We searched 11 sheets that contain magnesium for one with an ionisation energy of 6.84 eV (within 0.10 eV). Candidates were calculated one after another with r2SCAN in the unnamed code.

The table below lists the band gap of each candidate, taken from earlier calculations.

\begin{tabular}{lr}
\hline
candidate & band gap (eV) \\
\hline
MgCdCl4 & 4.960 \\
MgAl2H8 & 5.380 \\
MgMnBr4 & 2.954 \\
MgCdI4 & 2.809 \\
MgTiP2S6 & 0.640 \\
MgMnZn2Cl8 & 3.254 \\
MgCdBr4 & 4.102 \\
MgB2H8 & 6.175 \\
MgZnCl4 & 5.326 \\
MgSnP2S6 & 2.137 \\
MgZnBr4 & 4.137 \\
\hline
\end{tabular}

For sheets that contain magnesium, earlier results indicated that the ionisation energy is mostly higher where the band gap is larger. The choice was guided by this.

The first candidate was MgSnP2S6, and its ionisation energy came out as 5.90 eV. The value was below the target. We moved to a larger band gap and took MgMnZn2Cl8 (3.254 eV), which gave 6.90 eV. This crystal met 6.84 eV, which ended the search after two runs.